The aim is to find the strain along [11-20] under uniaxial stress at which ReW2O9 (P-3m1) has a volume per atom of 13.50 Å³, to within 0.01 Å³. Calculations were performed with SCAN using VASP. The search is restricted to the computed settings, namely -3, -2, -1 and 0 %.

At 0 %, the initial calculation yields 13.54 Å³.

As stretching a crystal usually gives it more volume, and the value obtained so far was too high, the search continued with -1 %. The result was 13.50 Å³.

As the result falls within the tolerance, the search is complete.